Which of 8 films with (010) faces that contain arsenic has an electron affinity of 4.60 eV, within 0.02 eV? We calculate the electron affinity for one candidate at a time, using PBE in GPAW. For each candidate, the band gap is already known from earlier calculations. The table shows these values.

```
candidate          crystal structure    film  band gap (eV)
Al4SbAsP2(010)                    Cm   8.1 Å          1.119
Al2GaSbAs2(010)                   Cm   8.4 Å          1.034
In5As2P3(010)                     Cm   6.4 Å          0.646
AlGaIn2As4(010)                   Cm   6.3 Å          0.468
Ga3SbAs2(010)                   Imm2  12.5 Å          0.571
Ga2In3As5(010)                    Cm   4.2 Å          1.495
Al6SbAs4P(010)                    Cm  12.3 Å          0.886
Al3Ga2Sb2As3(010)                 Cm   6.3 Å          0.244
```

I used a trend from earlier results for films with (010) faces that contain arsenic. In these, a larger band gap mostly comes with a smaller electron affinity. The first candidate is Ga2In3As5(010). Its electron affinity comes out as 3.66 eV. That value is too low. We move to a smaller band gap and take AlGaIn2As4(010), whose band gap is 0.468 eV. The result is 4.59 eV. The value is close enough to 4.60 eV. This crystal is the answer.